Which of 11 crystals that contain copper has a mean nearest-neighbour distance of 2.54 Å, to within 0.03 Å? To answer this, the mean nearest-neighbour distance is calculated for individual candidates in turn, using PET-MAD-S 1.6 in UPET 0.3.1. Each candidate is listed below together with its known mean atomic mass.

```
candidate    structure  mean atomic mass (u)
CuAu3Sn4          P2/m                 141.2
GaCuW2O8          C2/c                  52.4
TaCu5           P6_322                  83.1
ZnCu2SnSeS3         P1                  60.8
ZnCu6             R-3m                  63.8
AlCuW2O8          C2/c                  48.9
Cs2CuPdF6        Fm-3m                  55.0
CuPd2Bi          P-6m2                 121.3
Cd3Cu5            Pmm2                  81.9
Cu2As           P4/nmm                  67.3
CuHgPt2        Heusler                 163.6
```

Among crystals that contain copper, a higher mean atomic mass has in earlier results mostly gone with a larger mean nearest-neighbour distance. The choice of candidates is guided accordingly.

A first calculation, for CuAu3Sn4, gives 2.74 Å.

With the result too high, a candidate with a lower mean atomic mass is selected, namely CuPd2Bi at 121.3 u. It yields 2.66 Å.

Using a linear estimate from the last two results, the target corresponds to a mean atomic mass of about 91.5 u. TaCu5 is closest with 83.1 u, and its calculation yields 2.56 Å.

The search is therefore complete, with this crystal as the result after three runs.